The task is to find which of 12 crystals of space group Cm has a density of 4.616 g/cm³, to within 0.100 g/cm³. The density is calculated for one candidate at a time with r2SCAN in VASP.

The candidates and their known mean atomic masses are listed below.

```
candidate    mean atomic mass (u)
ScGe2SbTe5                  105.6
NiPd2Sn4                    106.6
Hf2Sn2S5O3                   66.9
Si3Ge3Sn2                    67.4
Na4SeS5                      33.1
ZrSnSe2S2                    72.0
Ga2InBi2As                  124.5
Si2GeC                       35.2
MgGe2SnSb4                   96.9
AlGaIn3As4P                  77.2
Zn2SnTe2Se                   97.3
MnHgTe2                     127.7
```

For crystals of space group Cm, previous results indicate that the density is mostly higher where the mean atomic mass is higher. The choice of the next candidate follows this trend. First candidate: Zn2SnTe2Se, giving a density of 5.364 g/cm³. Since the value is too high, the search moves to a lower mean atomic mass and takes AlGaIn3As4P (77.2 u), which yields 5.026 g/cm³. The value exceeds the target. We therefore moved to Si3Ge3Sn2, whose mean atomic mass is lower at 67.4 u, and obtained 4.572 g/cm³. This crystal meets the requirement, and no further candidates need checking.